Search over pressure for a target mean nearest-neighbour distance in Bi5Sb3 (R3m)

Calculations with r2SCAN in VASP 6.6.1 serve to locate the pressure at which Bi5Sb3 (R3m) reaches a mean nearest-neighbour distance of 2.9760 Å, within 0.0020 Å. Only the settings 0, 1.5, 3 and 4.5 GPa were available for the runs.

At 0 GPa, the first run yields 3.0071 Å. So far the result is too high, and because pressure usually brings the atoms closer together, the search moves to 1.5 GPa. There the calculation gives 2.9966 Å. From a linear estimate through the last two runs, the target lies near 4.4 GPa, so the next run is at 4.5 GPa, the closest setting available. It gives 2.9757 Å. Here the target of 2.9760 Å is met within the tolerance, after three runs in total.